Task: find the strain along [010] under uniaxial stress at which Mo4TeSe4S3 (Cm) has a volume per atom of 20.084 Å³, give or take 0.020 Å³. Each run uses PET-MAD-S 1.6+D3(BJ) in UPET. Runs are only possible at -1.6, -0.8, 0, +0.8 and +1.6 %.

The first run is at 0 %. It gives 20.190 Å³.

The result so far is too high. Physics gives a guide here: stretching a crystal usually gives it more volume. Following it, we choose -0.8 % and obtain 20.077 Å³.

That lies within the tolerance. The search is complete after two runs.